The question is which of 11 crystals of space group P4/nmm reaches a mean nearest-neighbour distance of 2.8486 Å, with a tolerance of 0.0200 Å. PET-MAD-S 1.6 calculations in UPET test one candidate at a time. The table gives the mean atomic mass, already known, for every candidate.

```
candidate  mean atomic mass (u)
BaCdPF                       75
RbAgS                        75
TiTa                        114
KZnBi                       104
RbZnBi                      120
CsZnBi                      136
ZrAuPb2                     176
HfSiSe                       95
LaAgSO                       74
MgAuP                        84
HfPdGe                      119
```

Earlier results for crystals of space group P4/nmm link mean atomic mass and mean nearest-neighbour distance: where the mean atomic mass is higher, the mean nearest-neighbour distance is mostly larger. This rule guides the search. LaAgSO comes first. Its mean nearest-neighbour distance is 2.5288 Å. Too low, so the search moves to a higher mean atomic mass. TiTa, at 114 u, gives 2.8447 Å. Its result matches the target of 2.8486 Å within the tolerance, and the search stops after two runs.